The task is to find, among 8 crystals of four elements, a crystal whose minimum direct gap is 1.5 eV within 0.1 eV. We use LDA in SIESTA and calculate one candidate after the other.

Earlier calculations give the mean nearest-neighbour distance of each candidate, listed in the table below.

| candidate | structure | mean nearest-neighbour distance (Å) |
|---|---|---|
| ZrSiGe2O8 | Pmmm | 1.87 |
| CaMg2PN | P4/mmm | 2.30 |
| Al2CuAsTe2 | I-4m2 | 2.49 |
| W2Te2SeS | P3m1 | 2.56 |
| SiGe2SnO8 | Cmmm | 1.85 |
| Ba3Ta2SnO9 | P-3m1 | 2.16 |
| Al2Ga5InSe8 | P3m1 | 2.47 |
| ZnCdW2O8 | P2 | 1.88 |

For crystals of four elements, a larger mean nearest-neighbour distance mostly goes with a smaller minimum direct gap, according to earlier results. This helps us decide which candidate to try. Our first run is for ZnCdW2O8, which gives 2.9 eV. The result is above the target. We therefore pick a crystal with a larger mean nearest-neighbour distance, Al2Ga5InSe8 (2.47 Å), and get 0.8 eV. Fitting a straight line through the last two results, the target lies near a mean nearest-neighbour distance of 2.27 Å. So we try CaMg2PN, with a mean nearest-neighbour distance of 2.30 Å, and obtain 0.3 eV. This goes against the rule of thumb: CaMg2PN takes us further from the target. Clearly the mean nearest-neighbour distance is not the only factor, and the search goes on. Since we are below the target, we move to a smaller mean nearest-neighbour distance and try Ba3Ta2SnO9, with a mean nearest-neighbour distance of 2.16 Å. This gives 1.5 eV. The result is within the tolerance, and this crystal is the one the search was after.